For ZnCdSe2 (P-4m2), which pressure brings the minimum direct gap to 0.717 eV, within 0.010 eV? Each trial is a PBEsol calculation in VASP 6.6.1. The available settings are 0, 2, 4 and 6 GPa. There are no runs at any other setting.

The first run is at 4 GPa and gives 0.884 eV. Too high, and one run alone gives no direction. At 0 GPa the result is 0.721 eV. That is close enough to 0.717 eV, within the tolerance, so the search ends after two runs.